The question for this entry: at which number of layers does the electron affinity of HfSeS (P3m1) reach 5.05 eV, within 0.01 eV? We answer it with PBE calculations in GPAW. The atomic positions and cell shapes used here were obtained earlier with PBE+D3(BJ). Calculations can be done at 1, 2, 3 and 5 layers, and at no other setting.

We start at 1 layer and get 5.00 eV. With the first run at an end of the range and its value too low, there is just one side left to search. Next in line is 3 layers, giving 5.08 eV. Since the results at 1 layer and 3 layers bracket the target, we pick 2 layers, which lies between them, and get 5.05 eV. That meets the target of 5.05 eV within the tolerance, so no further runs are needed.